### Search over biaxial strain in the (0001) plane for a wanted density of GaBO3 (R-3c)

The question was at which biaxial strain in the (0001) plane the density of GaBO3 (R-3c) reaches 4.806 g/cm³, within 0.010 g/cm³. It was answered by calculations with PBEsol in VASP 6.6.1. Runs can only be carried out at the following settings: -2.4, -1.2, 0, +1.2 and +2.4 %.

The search was started at 0 %, where 4.952 g/cm³ was obtained. The run so far gave a value that is too high, and stretching a crystal usually lowers its density. This points towards +1.2 %, which was run next and gave 4.881 g/cm³. A linear estimate from the last two runs puts the target at about +2.5 %, so the nearest setting available, +2.4 %, was used next. It gave 4.810 g/cm³. With this result the target of 4.806 g/cm³ is reached within the tolerance, and the search was ended after three runs.